# Looking through crystals of space group Cm for the right band gap

Here the task was to find, among 16 crystals of space group Cm, a crystal with a band gap of 3.027 eV (tolerance 0.200 eV). We worked through them one by one with SCAN calculations in VASP. We did not relax the structures in these runs. That had been done beforehand with LDA. The table below gave the mean atomic mass of each candidate, known before the search started.

| candidate | mean atomic mass (u) |
|---|---|
| Bi5SbTe5Se4 | 141.37 |
| CrPdSeO | 63.35 |
| Mg2TiSn3O10 | 38.29 |
| TaWMoAsP2 | 99.60 |
| AlGa2In2As5 | 77.07 |
| ZrSiN2O | 32.66 |
| AlGa2P3 | 43.23 |
| SiGeN2O | 28.95 |
| CdCu5O6 | 43.84 |
| MgZn2S3 | 41.87 |
| Y4ZrHfSi2O14 | 41.16 |
| TaReWAsP2 | 114.64 |
| GaAl3As4 | 56.29 |
| GaAlAs2 | 61.64 |
| Zn5CdO6 | 44.61 |
| Sc4ZrHfSi2O14 | 33.17 |

Earlier work on crystals of space group Cm had shown that a higher mean atomic mass mostly meant a smaller band gap, so we chose accordingly. First up was AlGa2In2As5. Its band gap was 0.769 eV. Since the result was below the target, we moved to a lower mean atomic mass and took Mg2TiSn3O10 (38.29 u), which gave 3.338 eV. From the last two results, a straight line gave about 42.98 u as the mean atomic mass to aim for. Among the remaining crystals AlGa2P3 was closest, at 43.23 u, and it gave 1.823 eV. The value was too low. Next came Y4ZrHfSi2O14, a crystal with a lower mean atomic mass (41.16 u), and it gave 5.283 eV. To bring the value down, the next pick had a higher mean atomic mass. It was MgZn2S3, whose mean atomic mass was 41.87 u, and the result was 3.141 eV. That matched 3.027 eV, which made this the crystal we had been after.